## Ti2N (rutile): the thickness of a film with (100) faces that gives a chosen surface energy

For Ti2N (rutile), the thickness of a film with (100) faces is sought at which the surface energy equals 2.830 J/m² to within 0.007 J/m². The runs use PET-MAD-S 1.6 in UPET. Calculations can be done at 5, 7.4, 9.9 and 12.4 Å and at no other setting.

The first run, at 9.9 Å, gives 2.944 J/m².

Too high as it stands, the result leaves the direction open, so a second run is made at 5 Å, giving 2.828 J/m².

This agrees with 2.830 J/m² to within the tolerance, and the search is complete.